Here the goal is a band gap of 1.30 eV, to within 0.06 eV, among 13 single layers. I did the calculations one by one with optB88-vdW in VASP 6.6.1.

Here is the mean nearest-neighbour distance for each candidate, taken from earlier calculations:

| candidate | mean nearest-neighbour distance (Å) |
|---|---|
| SnBiSbTe4 | 3.109 |
| Sb2Te2Se | 2.984 |
| HfSeS | 2.595 |
| SiSeS | 2.396 |
| GeBiSbTe4 | 3.018 |
| WS2 | 2.426 |
| ZrS2 | 2.574 |
| WO2 | 2.054 |
| MoO2 | 2.040 |
| TaBiSe4 | 2.644 |
| ZrAsBr | 2.707 |
| Sc2Te2Se | 2.795 |
| GeSb2Te4 | 2.999 |

Earlier results for single layers suggest that the band gap is mostly smaller when the mean nearest-neighbour distance is larger. That guided my choice.

I began with WS2. Its band gap comes out at 1.82 eV.

This is too high, so a crystal with a larger mean nearest-neighbour distance is next: ZrAsBr, with 2.707 Å. It gives 1.78 eV.

With the value too high, the next candidate is GeSb2Te4, with a larger mean nearest-neighbour distance (2.999 Å). It yields 0.36 eV.

A linear estimate from the last two results gives a mean nearest-neighbour distance of roughly 2.806 Å, so I went with Sc2Te2Se (2.795 Å), the closest left, and got 0.74 eV.

Short answer: I didn't find one. Based on the results so far and the rule behind the search, the crystal should have a mean nearest-neighbour distance between 2.707 Å and 2.795 Å, and I have no untried candidate in that range. For reference, the closest was ZrAsBr with 1.78 eV.